### On finding a specified formation energy among crystals that contain tellurium

The question is which of 14 crystals that contain tellurium has a formation energy of -0.70 eV/atom, within 0.05 eV/atom. The formation energy is calculated for one candidate at a time with r2SCAN in the unnamed plane-wave code. The candidates are listed below with their mean atomic mass, which is known beforehand.

| candidate | structure | mean atomic mass (u) |
|---|---|---|
| ZnCd3Te2Se2 | Fmm2 | 101.97 |
| Cd5Te2Se3 | R3m | 105.42 |
| Tl2GeTe | I-42d | 152.25 |
| GeSnTe2 | C2/m | 111.63 |
| Mg6Te5Se | C2/m | 71.90 |
| Mg2Cd2HgTe3Se2 | C2 | 101.48 |
| Mg6TeSe5 | C2/m | 55.69 |
| ZnAl2Te4 | P-42m | 89.96 |
| MgSn2TeO6 | Fm-3m | 48.53 |
| ZnPtTeSe | P4/mmm | 116.76 |
| Sn3Pb3Te5S | Pmmm | 137.32 |
| Be4CdTe5 | I-4m2 | 78.65 |
| GaCuTeSe | I2_12_12_1 | 84.96 |
| ScZn2Te3F | P-6m2 | 82.50 |

Within crystals that contain tellurium, those with a higher mean atomic mass have in earlier results mostly shown a higher formation energy. The next candidate is chosen with this in mind.

1. Tl2GeTe is calculated first and gives 0.04 eV/atom.
2. The result exceeds the target. The next candidate is therefore ZnCd3Te2Se2, whose mean atomic mass is lower at 101.97 u. Its result is -0.65 eV/atom.

The crystal thus meets the target of -0.70 eV/atom, and no further candidate is examined.